The search covers 11 crystals that contain germanium. Target: a mean nearest-neighbour distance of 2.8888 Å, within 0.0200 Å. Each candidate is calculated in turn, with r2SCAN+rVV10 in VASP 6.6.1. For every candidate, the mean atomic mass is already known:

```
candidate,structure,mean atomic mass (u)
Ge3Sn,Imm2,84
ScGe2BiTe5,R3m,115
GaGe2BiSe5,P3m1,91
GeSe,R3m,76
Ni3PdSi3Ge,Pm,55
Ge3Sn,P3m1,84
GeSnS2,Pmn2_1,64
Ge3PbS4,Pm,69
SiGe,I-4m2,50
GeTe,P3m1,100
GeSn3C4,Pmm2,60
```

For crystals that contain germanium, mean atomic mass and mean nearest-neighbour distance tend to rise together. Earlier results show a higher mean atomic mass mostly paired with a larger mean nearest-neighbour distance. This steers the choice. GaGe2BiSe5 is calculated first. It gives 2.6572 Å. The result falls short of the target. So the search moves to a higher mean atomic mass, picking ScGe2BiTe5 (115 u). The result is 2.8895 Å. This is the crystal sought. The search ends after two runs.